Finding the share of Sr replaced by Ca that gives SrO (rock salt) a set lattice parameter a

We sought the share of Sr replaced by Ca at which the lattice parameter a of SrO (rock salt) reached 4.8691 Å to within 0.0200 Å, using PBEsol calculations in VASP. Only the settings 0, 25, 50, 75 and 100 % were accessible to the calculations.

Starting at 50 %, we obtained 4.9744 Å.

Too high, with no direction known from one run: the next run was at 25 % and gave 5.0579 Å.

Following a straight line through the previous two runs to about 82 %, we ran at the nearest setting, 75 %, and obtained 4.8814 Å.

That result lay close enough to the target of 4.8691 Å, so no further runs were made.